### Biaxial strain in the (0001) plane needed for a target density in Li4TaV2BiO12 (R3)

Target: density of Li4TaV2BiO12 (R3) at 5.707 g/cm³ ± 0.010 g/cm³. Variable: biaxial strain in the (0001) plane. Method PBEsol, program unnamed. Runs are available only at 0, +0.8, +1.6 and +2.4 %.

The first calculation, at 0 %, gives 5.835 g/cm³.

The result is too high, and stretching a crystal usually lowers its density. That points to +0.8 %, which was run next and gives 5.768 g/cm³.

From a linear fit to the last two runs, target near +1.53 %. Closest setting +1.6 % gives 5.700 g/cm³.

The result is close enough to 5.707 g/cm³. Search ends.